It is to be found which of 9 point defects in crystals that contain carbon reaches a change in volume per atom of 2.914 % to within 0.100 %. For this, PBE calculations in VASP 6.6.1 are run on one candidate at a time.

Earlier calculations provide the distance to the site's neighbours of every candidate, as shown below.

| candidate | crystal structure | defect | mean distance to neighbours (Å) |
|---|---|---|---|
| TiSi2C3 | P6_3mc | 5.56% N | 1.950 |
| Nb2CN | P3m1 | 5.56% Ta | 2.213 |
| NbSiC2 | P3m1 | Sb-doped, cell of 36 atoms | 2.170 |
| TiNb2CN2 | P-3m1 | Mn-doped, cell of 24 atoms | 2.195 |
| ZrNb5CN5 | P3m1 | 20% O | 2.340 |
| Ti3NbAl2C2 | P3m1 | N-doped, cell of 32 atoms | 2.098 |
| Si4GeC3 | P-43m | N-doped, cell of 32 atoms | 1.940 |
| Nb2WCN2 | P3m1 | Cl-doped, cell of 24 atoms | 2.343 |
| Hf4CN3 | Pm-3m | 25% P | 2.429 |

In choosing candidates, use is made of earlier results for point defects in crystals that contain carbon, in which a larger change in volume per atom was mostly found where the distance to the site's neighbours was larger.

A first calculation was made for Nb2CN with 5.56% Ta, giving -0.005 %.

Since the result was too low, Hf4CN3 with 25% P was chosen next for its larger distance to the site's neighbours of 2.429 Å. A value of 2.937 % was obtained.

This is the crystal that was looked for, and no further candidates are examined. In total, two runs were required.